The question here is at which share of C replaced by P the lattice parameter c of Hf2CN (R-3m) reaches 16.091 Å, within 0.008 Å. We answer it with PET-MAD-S 1.6 calculations in UPET. Calculations are possible at 0, 6.25, 12.5 and 25 %, and at no other settings.

We start at 0 % and get 16.008 Å. With the first run at the end of the range already too low, every remaining candidate lies on one side. The workflow picks 6.25 % and obtains 16.062 Å. From the last two runs, a linear estimate lands at about 9.6 %. The closest setting we have is 12.5 %. There the value is 16.095 Å. The result falls within the tolerance, which completes the search.